Which of 8 crystals of space group I-42m reaches a band gap of 0.47 eV, to within 0.07 eV? Candidates are calculated in turn with MS2 in GPAW. Geometries come from a separate, earlier relaxation with HSE06. Known values of mean atomic mass for the candidates are as follows.

| candidate | mean atomic mass (u) |
|---|---|
| AlCd2AgTe4 | 108.76 |
| Mg2GaAgSe4 | 67.76 |
| TiCu2HgS4 | 62.97 |
| AlCd2AgSe4 | 84.44 |
| Ca2GaAgSe4 | 71.70 |
| AlAgHg2Te4 | 130.80 |
| ZrSn3O8 | 47.95 |
| Zr3SnO8 | 43.36 |

Earlier results for crystals of space group I-42m show that those with a higher mean atomic mass mostly have a smaller band gap, and this guides the choice of candidates.

The first candidate is Zr3SnO8, with a band gap of 4.32 eV. This is too high, so a crystal with a higher mean atomic mass is next: AlAgHg2Te4, with 130.80 u. It gives 0.41 eV. This crystal meets the target of 0.47 eV, so the search ends after two runs.